Searching among crystals that contain calcium for a wanted formation energy

Using PW91 in SIESTA, we calculate the formation energy of 11 crystals that contain calcium one by one until a value of −3.1309 eV/atom, within 0.1000 eV/atom, turns up.

For each candidate, the volume per atom from earlier calculations is listed here.

| candidate | structure | volume per atom (Å³) |
|---|---|---|
| CaAu2O4 | I4_1/a | 13.34 |
| CaBi3 | Cu3Au type | 31.48 |
| Ca2Ti2SO5 | Amm2 | 14.33 |
| SrCaHf2O6 | P4/mmm | 14.03 |
| SrCaScVO6 | I-4 | 12.09 |
| CaGa2Se4 | I-4 | 27.22 |
| CaCu5 | P6/mmm | 15.23 |
| CaCl2 | Pnnm | 28.90 |
| CaCdAsCl | P-6m2 | 29.35 |
| SrCaTi2O6 | Fm-3m | 11.92 |
| SrCaPb2O6 | P4/mmm | 15.96 |

We choose candidates with one rule in mind: in earlier results for crystals that contain calcium, those with a larger volume per atom mostly had a higher formation energy. For SrCaPb2O6, the first crystal calculated, the formation energy is −1.5271 eV/atom. The value is above the target. A smaller volume per atom is therefore sought, and SrCaTi2O6 (11.92 Å³) is calculated next, giving −3.3882 eV/atom. Drawing a straight line through the two latest results gives a volume per atom of about 12.48 Å³. We take SrCaScVO6, at 12.09 Å³ the closest of those left, and get −3.1411 eV/atom. This is the crystal we were looking for, so the search ends here.